Which of the 12 crystals of four elements has an elastic constant C44 of 27.3 GPa? A result within 2.0 GPa is accepted, and the elastic constant C44 is obtained for each candidate separately from PET-OMat-S calculations in UPET 0.3.1.

The table below lists the volume per atom of the candidates, taken from earlier calculations.

| candidate | structure | volume per atom (Å³) |
|---|---|---|
| LaYB8C4 | I4/mmm | 9.264 |
| Hg4Te2SeS | P3m1 | 32.858 |
| Na2PbPN | P4/mmm | 19.965 |
| Sr2AgPtAs2 | P-6m2 | 24.929 |
| Cd2Fe3Co3C2 | P4mm | 11.443 |
| MnFe2Ni12Pt | R-3m | 11.389 |
| Na2Al2SiSb | P4mm | 24.113 |
| Mn6Co2CN | P4/mmm | 10.944 |
| MgZnTeSe | R3m | 28.431 |
| Si3Ge5Pb3C | P3m1 | 24.948 |
| Li2Co3Ni3C2 | P-4m2 | 10.333 |
| CuSnTeSe | R3m | 23.554 |

Earlier results for crystals of four elements show that those with a larger volume per atom mostly have a lower elastic constant C44. This is used to guide the choice of the next candidate. Sr2AgPtAs2 is calculated first. The result is 23.3 GPa. A value below the target calls for a crystal with a smaller volume per atom. The choice falls on CuSnTeSe (23.554 Å³), which yields 21.7 GPa. The result for CuSnTeSe has moved away from the target, contrary to the rule of thumb, so the volume per atom is evidently not all that matters. The search is nevertheless continued. As the result is too low, Na2PbPN is taken next, its volume per atom of 19.965 Å³ being smaller. The calculation gives 25.8 GPa. The crystal sought has thus been found, after three runs.